Uniaxial stress of KF (rock salt) as a function of strain along [001] under uniaxial stress

This experiment determines, with revPBE+D3(BJ) in SIESTA 5.4.2, the strain along [001] under uniaxial stress at which KF (rock salt) has a uniaxial stress within 0.1 GPa of 0.6 GPa. The protocol allows calculations at -2, -1, +1 and +2 % and at no intermediate or further settings.

First setting: -2 %. Result: -1.6 GPa. At this stage the result is too low, and more stretching needs more tensile stress. Setting -1 % is therefore run next. It gives -0.8 GPa. On a linear estimate the target lies at about +0.7 %. Of the settings available, +1 % is nearest. It gives 0.6 GPa. This meets the target of 0.6 GPa within the tolerance, and the search stops here.

All calculations performed are summarised in the following table, in chronological order.

| strain (%) | uniaxial stress (GPa) |
|---|---|
| -2 | -1.6 |
| -1 | -0.8 |
| 1 | 0.6 |